The task is to find, among 14 crystals that contain silicon, one whose minimum direct gap is 3.04 eV within 0.20 eV. Calculations use TPSS in VASP, one crystal at a time. Structural relaxation used a different method, r2SCAN.

Each candidate's mean atomic mass is known beforehand, as listed below.

```
candidate  structure  mean atomic mass (u)
Si3Sn2          C2/m                    64
SiO2        P4_12_12                    20
SiGe3O8         C2/m                    31
SiO2          P3_221                    20
HfSiO4          R-3m                    45
SiGeO4          Cmmm                    27
Si5GeN8           Pm                    23
Si4Se7S           C2                    58
ZrHfSi2O8         P2                    38
RuSi           P2_13                    65
Hf3Si3N8        Imm2                    52
Ti2SiGeO8       Immm                    27
Si11Ge          P3m1                    32
Y3Si6N11        P4bm                    29
```

Earlier results show a pattern for crystals that contain silicon. Those with a higher mean atomic mass mostly have a smaller minimum direct gap, which guides the next pick. For RuSi, the first candidate, the result is 0.35 eV. Too low, so next is HfSiO4, with its lower mean atomic mass (45 u). It comes out at 1.84 eV. A straight line through the last two results puts the target at a mean atomic mass of about 29 u. Of those left, Y3Si6N11 comes nearest (29 u) and gives 3.15 eV. This crystal is the one looked for, found after three runs.